We looked for the biaxial strain in the plane normal to [001] that brings the pressure of NaCl (rock salt) to 1.51 GPa (tolerance 0.10 GPa), calculating with PBEsol in the unnamed code. We can carry out calculations at -3, -2.5, -2, -1.5, -1, -0.5, +0.5, +1, +1.5, +2, +2.5 and +3 %, and at no other settings.

We started at +2.5 %, which gives −0.85 GPa.

Because stretching a crystal lowers the pressure in it, a result that is too low calls for a move towards +0.5 %. That run gives −0.19 GPa.

Linearly, the target should lie near −4.65 %. The closest setting available is −3 %, and it gives 1.53 GPa.

That meets the tolerance, and the search finishes after three runs.